For BaSr2Sn3O9 (P4/mmm), the aim is an in-plane stress of -4.7 GPa, within 1.0 GPa, and the biaxial strain in the (001) plane needed for it is sought through calculations with rigid-ion Morse in LAMMPS. Runs could be performed at -3, -1.5, +1.5 and +3 % and at no other settings.

Starting at -3 %, the value obtained is -11.1 GPa. Here the value was too low, and more stretching needs more tensile stress. The next setting chosen on that basis was +1.5 %, giving 4.3 GPa. On a straight line through the two latest results, the target falls at about -1.1 %, and the run at -1.5 %, the nearest available setting, gives -5.1 GPa. That result is within the tolerance, and no further runs were needed.